Which of 12 crystals that contain titanium has an elastic constant C44 of 68.8 GPa, within 3.0 GPa? We calculate the elastic constant C44 with PET-OMat-S in UPET 0.3.1, one candidate at a time. We already know the formation energy of every candidate from earlier calculations. Here they are.

```
candidate   structure  formation energy (eV/atom)
Ti2WSiC4         P3m1                      0.0366
SrTiNi2Bi2        R3m                     -0.3372
Ti2Mo2CN3        P3m1                     -0.7950
TiOs        CsCl type                     -0.7225
TiCrWN3          P3m1                     -0.7135
TiPd5           F-43m                     -0.1667
Ti4Co4NiRu     P4/mmm                     -0.3819
Ti3Cu           Pm-3n                     -0.0527
Ti2N            P-31m                     -1.3298
Ti2NiRu        P4/mmm                     -0.5417
TiAl5Rh        P4/mmm                     -0.5571
TiNbCo4         F-43m                     -0.2375
```

For crystals that contain titanium, a higher formation energy mostly means a lower elastic constant C44. We use this to choose the next candidate.

1. First candidate: SrTiNi2Bi2. Result: 32.6 GPa.
2. Since the result is too low, we choose a crystal with a lower formation energy. This is TiCrWN3, at -0.7135 eV/atom. Its result is 103.8 GPa.
3. A straight line through the last two results puts the target at a formation energy of about -0.5285 eV/atom. Of the remaining candidates, Ti2NiRu comes nearest (-0.5417 eV/atom). It gives 62.6 GPa.
4. From a straight line through the two most recent points, a formation energy of about -0.5676 eV/atom is expected to meet the target. Among those left, TiAl5Rh (-0.5571 eV/atom) is nearest, and its result is 70.2 GPa.

So this is the crystal we were looking for.